Screening films with (11-20) faces for a target surface energy

We search 11 films with (11-20) faces for one with a surface energy of 1.30 J/m². A deviation of up to 0.03 J/m² is accepted. Each candidate is calculated in turn with PBEsol in the unnamed plane-wave code. The following table lists the mean nearest-neighbour distance of the candidates. Each value is taken from earlier calculations.

```
candidate,crystal structure,film,mean nearest-neighbour distance (Å)
Al4PN3(11-20),P3m1,8.2 Å,1.908
SrZn2Sb2(11-20),P-3m1,4.5 Å,2.750
Al2In3As2P3(11-20),R3m,4.1 Å,2.406
LiSbO3(11-20),R-3,7.8 Å,1.955
CuScO2(11-20),P6_3/mmc,4.8 Å,1.865
AlGaInP3(11-20),P3m1,5.9 Å,2.370
ScTaC2(11-20),R-3m,6.3 Å,2.090
Ni2AsP(11-20),P-6m2,5.2 Å,2.239
BaSi2(11-20),P6/mmm,12.3 Å,2.712
In2TlP3(11-20),P3m1,8.4 Å,2.534
CdSnSb2(11-20),R3m,9.3 Å,2.775
```

Earlier results for films with (11-20) faces show a pattern. Those with a larger mean nearest-neighbour distance mostly have a lower surface energy. This guides our choice among them. The search begins with AlGaInP3(11-20), which gives 0.86 J/m². The value is too low. We therefore choose a crystal with a smaller mean nearest-neighbour distance. That crystal is Ni2AsP(11-20), with 2.239 Å. It gives 1.31 J/m². The value meets the target of 1.30 J/m². The search ends with this crystal.